### Screening crystals that contain bismuth for a target elastic constant C12

Using SevenNet-0 in SevenNet 0.13.0, we calculate the elastic constant C12 of 15 crystals that contain bismuth one at a time until we find one at 57.72 GPa, within 5.00 GPa.

We start from the volume per atom of each candidate, which earlier calculations provide:

| candidate | structure | volume per atom (Å³) |
|---|---|---|
| GaBiO3 | R32 | 13.3 |
| KBa4Bi3O | I4/mcm | 39.9 |
| La4BiSb | I4mm | 33.7 |
| LaAg2BiSe2O2 | P4mm | 20.2 |
| KNaBi2O6 | R3 | 16.6 |
| Cr6GaBi | P-6m2 | 13.7 |
| Li2TaBiO6 | R3 | 11.5 |
| LiBiTe2 | R-3m | 29.8 |
| LaAl2BiO6 | P-3m1 | 13.4 |
| Li2Cu4BiAsO8 | P4mm | 12.4 |
| BaLiBi | P-62m | 35.4 |
| MgRuBiP | R3m | 22.5 |
| Na6BiAs | P-6m2 | 28.9 |
| GaIn2BiO6 | R3 | 13.3 |
| Mg3Bi2 | P-3m1 | 29.1 |

For crystals that contain bismuth, previous results suggest that the volume per atom and the elastic constant C12 tend to move in opposite directions: a larger volume per atom mostly means a lower elastic constant C12. The search makes use of this.

For the first candidate, BaLiBi, the result is 23.23 GPa.

The target lies higher, so we went to a crystal with a smaller volume per atom: Na6BiAs, at 28.9 Å³, which gives 17.58 GPa.

For Na6BiAs the value went the wrong way, which shows that the volume per atom alone does not decide the outcome. Since the value is too low, we picked LaAg2BiSe2O2, which has a smaller volume per atom of 20.2 Å³. The result is 57.45 GPa.

That matches the target of 57.72 GPa within the tolerance, and the search ends after three runs.